A Young's modulus of 105.2 GPa, within 7.0 GPa, is the target of this search among 10 crystals of two elements. For each candidate, the Young's modulus is obtained from a separate PET-OMAD-S calculation in UPET 0.3.1. Below, each candidate is listed with its mean nearest-neighbour distance from earlier calculations.

```
candidate,structure,mean nearest-neighbour distance (Å)
VMo,Cmmm,2.59
Mg3Sb,Cu3Au type,3.17
Al2Au,antifluorite,2.60
Ta3Pt4,I4/mmm,2.71
TiIr3,Cu3Au type,2.71
HfAl3,I4/mmm,2.77
NaSb2,cubic Laves,3.32
GeSn,zinc blende,2.65
NaAg2,cubic Laves,2.94
Si2Ge,P3m1,2.37
```

In earlier results for crystals of two elements, the Young's modulus is mostly lower when the mean nearest-neighbour distance is larger. The selection of candidates is based on this.

The search starts with Ta3Pt4, which gives 197.6 GPa.

This result is above the target, so a crystal with a larger mean nearest-neighbour distance is taken next: NaAg2, whose mean nearest-neighbour distance is 2.94 Å. It gives 61.9 GPa.

Drawing a straight line through the last two points, the target should sit near a mean nearest-neighbour distance of 2.87 Å. HfAl3 is nearest among those left, with 2.77 Å, and comes out at 192.6 GPa.

The search was ended at this stage. According to the guiding rule and the values computed so far, a mean nearest-neighbour distance between 2.77 Å and 2.94 Å would be required. None of the untried candidates has a mean nearest-neighbour distance in that range. The closest value, 61.9 GPa, was obtained for NaAg2.